I went looking among 11 films that contain manganese for one with a net spin moment per atom of 0.652 μB (tolerance 0.030 μB), running VASP 6.6.1 with LDA on one candidate after another.

I already had the mean nearest-neighbour distance of every candidate from previous calculations, listed below.

```
candidate       crystal structure                    film  mean nearest-neighbour distance (Å)
MnNiP(010)                   Pnma                   6.9 Å                               2.2031
MnSi(001)                   P2_13                   8.9 Å                               2.2917
Mn5Ga3Pt2(110)                  –  9 Å, Pt at the surface                               2.5484
MnAl2Ni(110)               P4/mmm                   3.9 Å                               2.4248
Mn5Al2Ga3(110)                  –  9 Å, Al at the surface                               2.5245
MnGa(110)                       –  9 Å, Ga at the surface                               2.5298
MnRh(110)               CsCl type                  12.5 Å                               2.5164
Mn5Ga3Sn2(110)                  –  9 Å, Sn at the surface                               2.5423
MnIr(110)                  P4/mmm                   3.7 Å                               2.5672
MnZn2Ni(110)               P4/mmm                   5.6 Å                               2.4281
MnCo2Si(110)              Heusler                   7.8 Å                               2.3268
```

For films that contain manganese, previous results suggest that a larger mean nearest-neighbour distance tends to mean a larger net spin moment per atom, and I picked candidates accordingly.

1. The first candidate was MnIr(110). Its net spin moment per atom is 1.538 μB.
2. The result exceeded the target, and a candidate with a smaller mean nearest-neighbour distance was chosen, MnSi(001) at 2.2917 Å. This gave 0.671 μB.

So this is the crystal I was looking for, and I stopped after two runs.